The task is to find, among 8 crystals of space group P6_3mc that contain antimony, a crystal whose maximum zone-centre phonon frequency without LO shift is 190.4 cm⁻¹ to within 10.0 cm⁻¹. Each candidate is calculated separately using UPET with PET-OMat-S. The candidates are listed below with their known values of mean atomic mass.

| candidate | mean atomic mass (u) |
|---|---|
| VSbC2 | 49 |
| AlGaInSb3 | 96 |
| Ga2InSb3 | 103 |
| LiCdSb | 80 |
| LiMgSb | 51 |
| KBeSb | 57 |
| CaAuSb | 120 |
| HfTiSbP | 95 |

To choose the next candidate, I relied on earlier results for crystals of space group P6_3mc that contain antimony: in these, a higher mean atomic mass mostly comes with a lower maximum zone-centre phonon frequency without LO shift.

First I calculated HfTiSbP, and the maximum zone-centre phonon frequency without LO shift is 380.5 cm⁻¹. Since the result is too high, I moved to CaAuSb, whose mean atomic mass is higher at 120 u. The result is 190.1 cm⁻¹. With this result, I have found the crystal I was looking for, after two runs.